A value of the strain along [1-100] under uniaxial stress is looked for at which the mean nearest-neighbour distance of Co3Ni2Si10 (R-3m) lies within 0.0006 Å of 2.2674 Å. The calculations are done in the unnamed code with PBEsol. Calculations can be run only at the following settings: -3, -2, -1 and 0 %.

At 0 %, the first run gives 2.2790 Å. The result obtained so far is too high. This can be corrected by using the fact that stretching a crystal usually moves its atoms apart. On that basis -1 % is chosen, giving 2.2750 Å.

The next setting is found with a straight line through the last two runs, which meets the target at about -2.9 %. At -3 %, the nearest setting available, a value of 2.2676 Å is obtained. The result is close enough to the target, 2.2674 Å, and no further runs are needed. In total, three runs were made.